**Which biaxial strain in the (001) plane gives FeS2 (Pnnm) the wanted in-plane stress**

Question: at which biaxial strain in the (001) plane does the in-plane stress of FeS2 (Pnnm) reach -8.368 GPa, within 0.700 GPa? Answered by calculations with r2SCAN in VASP 6.6.1. Runs can be set up at -2, -1, +1 and +2 %. Intermediate settings are not possible.

First run at +2 %: 6.781 GPa. Current value: too high. Since more stretching needs more tensile stress, the next setting is +1 %. Result: 3.559 GPa. A linear estimate gives about -2.7 %. Run at -2 %, nearest possible: -8.164 GPa. The target was -8.368 GPa, and this result is within tolerance. Done.